Using SevenNet-0 in SevenNet, runs on NaLaTi2O6 (P4/mmm) are made at several values of strain along [001] under uniaxial stress until the density comes to 4.928 g/cm³, within 0.007 g/cm³. No settings other than -1.5, 0, +1.5 and +3 % could be computed in this series.

The first run, at 0 %, gave 4.906 g/cm³. Given that stretching a crystal usually lowers its density, a value that is too low indicates on which side the next setting should lie. Accordingly, -1.5 % was chosen and gave 4.928 g/cm³. The result agrees with the target of 4.928 g/cm³ within the tolerance, so no further runs are needed. The search took two runs.